For In3CuAg2Au9 (P3m1), the pressure is sought at which the mean nearest-neighbour distance comes to 2.681 Å, with a tolerance of 0.003 Å. Each run is a MACE-MPA-0 calculation in MACE 0.3.16. Calculations are available only at 0, 2, 4, 6 and 8 GPa.

The initial run is made at 0 GPa and gives 2.749 Å. So far the value is too high. It is known that pressure usually brings the atoms closer together. The next run accordingly used 2 GPa and obtained 2.729 Å. From a linear estimate through the last two points, the target lies at about 6.8 GPa. The next run therefore uses 6 GPa and gives 2.694 Å. A straight line through the previous two results crosses the target at about 7.5 GPa. Taking the nearest available setting, 8 GPa, yields 2.680 Å. This satisfies the tolerance around the target 2.681 Å, and the search concludes after four runs.